# Screening crystals that contain palladium for a given mean nearest-neighbour distance

Which of 11 crystals that contain palladium has a mean nearest-neighbour distance of 2.551 Å, within 0.030 Å? Candidates are calculated one at a time with MACE-MPA-0 in MACE.

The following table gives the known mean atomic mass of every candidate.

```
candidate    structure  mean atomic mass (u)
CoCuPd           P-3m1                  76.3
Co2Pd           I4/mcm                  74.8
Ni3Cu2PdSn2      Pn-3m                  80.9
Mg2InPd          F-43m                  67.5
NiPdGe           P-62m                  79.2
Zr2Pd           I4/mmm                  96.3
Ni2PdPt            R3m                 104.7
PdO           P4_2/mmc                  61.2
CoPd3Si8          Pmmm                  50.2
RbLaPdO3          Imm2                  63.1
Ni7Pd            Fm-3m                  64.7
```

For crystals that contain palladium, earlier results indicate that the mean nearest-neighbour distance is mostly larger when the mean atomic mass is higher. This rule guided the next choice.

1. Mg2InPd is calculated first. Its mean nearest-neighbour distance is 2.889 Å.
2. Because the result is too high, CoPd3Si8 is calculated next, as its mean atomic mass of 50.2 u is lower. It gives 2.399 Å.
3. From the last two results, a linear estimate gives roughly 55.6 u for the mean atomic mass. The candidate left that comes nearest is PdO (61.2 u). It gives 2.055 Å.
4. The rule of thumb fails for PdO, whose result is further from the target. So the mean atomic mass is not the only relevant quantity. Since the value is too low, the next candidate should have a higher mean atomic mass. Ni7Pd (64.7 u) is chosen and gives 2.538 Å.

This is the crystal being searched for, and the search ends after four runs.